The task is to find the pressure that brings the lattice parameter c of ZrO2 (P4_2/nmc) to 5.1561 Å. A deviation of up to 0.0040 Å is accepted. We use PBEsol in VASP. The calculations can be done at 0, 1.5, 3 and 6 GPa only.

The search begins at 0 GPa, with a result of 5.1760 Å.
A value that is too high calls for a change of setting. Since pressure usually shortens the lattice parameters, the change went toward 1.5 GPa. This gave 5.1565 Å.
This matches the target within the tolerance, so the search ends after two runs.